The question is which thickness of a film with (11-20) faces gives Nb3CN2 (P-6m2) a surface energy of 2.53 J/m², allowing 0.01 J/m². It is settled by SevenNet-l3i5 calculations in SevenNet. Calculations are available only at the following settings: 4.5, 6, 7.5 and 9 Å.

The first run, at 7.5 Å, gives 2.58 J/m². This is too high. A single run does not show which way to go, so a second run is made at 4.5 Å. It gives 2.72 J/m². The last step went the wrong way, so the next run is on the other side, at 9 Å. It gives 2.53 J/m². With that, the result lies within the tolerance, and the search stops after three runs.

All runs are collected in the following table, in the order carried out.

```
thickness (Å),surface energy (J/m²)
7.5,2.58
4.5,2.72
9,2.53
```